I am looking for a crystal among 9 crystals of space group P2 whose formation energy is -2.067 eV/atom, give or take 0.070 eV/atom. Each candidate is calculated separately with PBEsol in Quantum ESPRESSO 7.5. For each candidate, the mean nearest-neighbour distance is known from earlier calculations:

\begin{tabular}{lr}
\hline
candidate & mean nearest-neighbour distance (Å) \\
\hline
Cu4SeSO2 & 2.0379 \\
ZrTiNb4Si12 & 2.5631 \\
ZrTiTa4Si12 & 2.5597 \\
SnSiO4 & 1.7199 \\
ScTaNbAlO8 & 1.9167 \\
NbIn2SbO8 & 1.9745 \\
ZrTiV4Si12 & 2.4916 \\
Si2GeSnO8 & 1.7956 \\
Co3Ir4Ru & 2.5944 \\
\hline
\end{tabular}

Earlier results for crystals of space group P2 show that those with a larger mean nearest-neighbour distance mostly have a higher formation energy. I used this to guide the choice.

1. The first candidate is ZrTiTa4Si12, with a formation energy of -0.616 eV/atom.
2. The value lies above the target, which points to a smaller mean nearest-neighbour distance. The next candidate is Cu4SeSO2, with 2.0379 Å, and it yields -0.311 eV/atom.
3. The result for Cu4SeSO2 moved away from the target, against the rule of thumb, so mean nearest-neighbour distance is not the only factor. I continue the search. Since the result is above the target, I picked a crystal with a smaller mean nearest-neighbour distance: SnSiO4, at 1.7199 Å. It gives -2.116 eV/atom.

That is within tolerance of the target, so this is the crystal the search was for.